## Locating a wanted effective hole mass among crystals of space group R3m

I ask which of 10 crystals of space group R3m has an effective hole mass of 0.181 mₑ, within 0.020 mₑ, and calculate the effective hole mass for one candidate at a time with PBEsol in the unnamed plane-wave code.

The following table collects the band gaps of the candidates, taken from earlier calculations.

<table>
<tr><th>candidate</th><th>band gap (eV)</th></tr>
<tr><td>HfTiPb2O6</td><td>2.586</td></tr>
<tr><td>Ga4In3P7</td><td>0.757</td></tr>
<tr><td>Be4CdSe2S3</td><td>2.094</td></tr>
<tr><td>Si3Ge</td><td>0.418</td></tr>
<tr><td>Zn3GaInO6</td><td>1.002</td></tr>
<tr><td>Cd2Pb2TeS3</td><td>0.705</td></tr>
<tr><td>Zn5Cd2Se7</td><td>0.738</td></tr>
<tr><td>Cd5Te4Se</td><td>0.347</td></tr>
<tr><td>Al4CdAs4Se</td><td>1.444</td></tr>
<tr><td>ZnBeS2</td><td>2.681</td></tr>
</table>

For crystals of space group R3m, earlier results show that a larger effective hole mass mostly comes with a larger band gap. This guides my choice among the candidates.

A first calculation, for Zn3GaInO6, gives an effective hole mass of 0.929 mₑ.

Too high. I therefore pick Cd5Te4Se, whose band gap is smaller at 0.347 eV, and obtain 0.124 mₑ.

The linear estimate through the last two points is a band gap of 0.393 eV. The nearest candidate still open is Si3Ge, with 0.418 eV. The result is 0.185 mₑ.

This crystal meets the target of 0.181 mₑ, so the search ends here.